Suppose we want the density of Bi2Sb2Te3Se3 (R3m) to be 7.12 g/cm³, within 0.01 g/cm³. At which biaxial strain in the (0001) plane does this happen? We find out through calculations with MACE-MPA-0+D3(BJ), run in MACE 0.3.16. Only -1, 0, +1 and +2 % are available as settings for the runs, and any answer must be chosen from among them.

We begin with a first run at 0 %, which gives 7.06 g/cm³. Since the result so far is too low and since stretching a crystal usually lowers its density, the sensible next step is -1 %. Running it gives 7.12 g/cm³. This is close enough to 7.12 g/cm³ to count as a match, so no further runs are needed. In total we made two runs.